We want the maximum zone-centre phonon frequency without LO shift of PbZrO3 (P4mm) to come to 549 cm⁻¹, give or take 2 cm⁻¹, and we look for the biaxial strain in the (001) plane that does this. Each run is a PBEsol calculation in VASP. Only -2, -1, 0, +1 and +2 % can be chosen as settings for a run.

The starting run at +2 % comes out at 543 cm⁻¹. The first run used a setting at one end of the range, and its value came out too low. That leaves only settings on one side, so the next run uses +1 %, which gives 548 cm⁻¹. That is within the tolerance, and the search ends here.